Which of 11 crystals of space group Pmm2 has a minimum direct gap of 3.26 eV, within 0.08 eV? The minimum direct gap is calculated with r2SCAN in VASP, one candidate at a time. From earlier calculations, the candidates have the following mean nearest-neighbour distances:

| candidate | mean nearest-neighbour distance (Å) |
|---|---|
| HfTi2Pb3O9 | 2.030 |
| BaPbPBr | 2.915 |
| Al4Sb3P | 2.531 |
| Pb4Te2SeS | 3.067 |
| MgCdHg2S4 | 2.503 |
| BaSn2PbO6 | 2.184 |
| Ga2SbP | 2.488 |
| MgCdHg2Se4 | 2.621 |
| BaZr2SnO6 | 2.158 |
| MgCdHg2Te4 | 2.819 |
| Cd3HgSe2S2 | 2.585 |

Among crystals of space group Pmm2, earlier results link a larger mean nearest-neighbour distance to a smaller minimum direct gap in most cases. The search uses this.

1. The first run, on Cd3HgSe2S2, yields 0.72 eV.
2. Since the result lies below the target, BaZr2SnO6 comes next, with a smaller mean nearest-neighbour distance of 2.158 Å. Its value is 3.28 eV.

That matches the target of 3.26 eV, so this is the crystal sought. The search ends after two runs.